### Finding a given surface energy among films with (11-20) faces

The aim is to identify, among 9 films with (11-20) faces, a crystal with a surface energy of 0.412 J/m² within 0.070 J/m², calculating the surface energy of one candidate after another with MACE-MPA-0 in MACE.

The table below lists the mean nearest-neighbour distance for each candidate, taken from earlier calculations.

```
candidate,crystal structure,film,mean nearest-neighbour distance (Å)
CuPt(11-20),R-3m,5.4 Å,2.584
LiBiO3(11-20),R-3c,5.4 Å,2.039
NbAlN2(11-20),R-3m,7.2 Å,2.039
Cd2SnPb2S5(11-20),R3m,6.0 Å,2.630
In2CO(11-20),P3m1,7.4 Å,2.139
Ti2CN(11-20),R-3m,9.0 Å,2.058
Bi(11-20),R-3m,6.9 Å,3.027
InPdSn(11-20),P3m1,8.6 Å,2.679
GaAlP2(11-20),P3m1,11.7 Å,2.349
```

Earlier results for films with (11-20) faces show that those with a larger mean nearest-neighbour distance mostly have a lower surface energy, and this guides the choice of candidates.

First to be calculated is Ti2CN(11-20), which comes out at 3.139 J/m². That is too high, so a crystal with a larger mean nearest-neighbour distance is chosen next: Bi(11-20), whose mean nearest-neighbour distance is 3.027 Å. It gives 0.373 J/m². This result lies within the tolerance, and the crystal is the one sought.